Which of 13 crystals that contain aluminium had a minimum optical phonon frequency of 51 cm⁻¹, within 6 cm⁻¹? To find out, we calculated the minimum optical phonon frequency of one candidate at a time, using PET-OMat-S in UPET. We began by looking up the bulk modulus of each candidate, which earlier calculations had already provided. These values are collected here.

| candidate | structure | bulk modulus (GPa) |
|---|---|---|
| Al5NiCu | R3m | 99 |
| AlFe6BiN2 | Fm-3m | 89 |
| Al2In3As4P | Cm | 57 |
| Al2Ru | I4/mmm | 167 |
| AlGa2Fe9 | I4/mmm | 114 |
| Al3Ga2Sb3As2 | R3m | 52 |
| AlNiCu | Pmmm | 114 |
| AlCu2W | P4/mmm | 172 |
| CaLiAlAs2 | Pmmm | 35 |
| AlIn6As2P5 | R3m | 57 |
| AlFeCoNi | P4mm | 160 |
| Al3Ga3As2PN3 | P31m | 89 |
| LaAl3Ni | I4mm | 82 |

Our choice was guided by earlier results for crystals that contain aluminium. In those, a higher bulk modulus had mostly come with a higher minimum optical phonon frequency. The first candidate was Al2Ru, and its minimum optical phonon frequency came out as 238 cm⁻¹. We were above the target. Following the rule of thumb, we tried Al3Ga2Sb3As2, whose bulk modulus of 52 GPa is lower. The result was 37 cm⁻¹. Too low. We moved to a crystal with a higher bulk modulus and chose Al2In3As4P, at 57 GPa. Its result was 50 cm⁻¹. Its result fell within the tolerance of the target, and we ended the search after three runs.